The aim is to find, among 9 sheets that contain tellurium, a crystal whose ionisation energy is 8.314 eV to within 0.070 eV. The ionisation energy was computed with r2SCAN+D3(BJ)-ATM in the unnamed plane-wave code, one candidate at a time. For each candidate, the band gap is already known from earlier calculations, as listed below.

```
candidate,form,band gap (eV)
GaTeCl,2 layers,2.6
Y2Te2Se,"turned 180°, Te over Y",1.3
GeSbTe3,single layer,1.0
GeBiTe3,2 layers,1.0
CdMoTeO6,2 layers,3.5
MoTeSe,3 layers,1.1
ScSbTe3,3 layers,0.5
HfTeSe,single layer,0.2
HfTeS,single layer,0.2
```

Among sheets that contain tellurium, a larger band gap mostly goes with a higher ionisation energy, according to earlier results. This guides which candidate to try next.

For the first candidate, GeSbTe3, the calculation yields an ionisation energy of 5.068 eV. The value lies below the target. A crystal with a larger band gap is therefore next: CdMoTeO6, whose band gap is 3.5 eV. It gives 8.295 eV. This crystal is the one we were looking for, and the search ends here.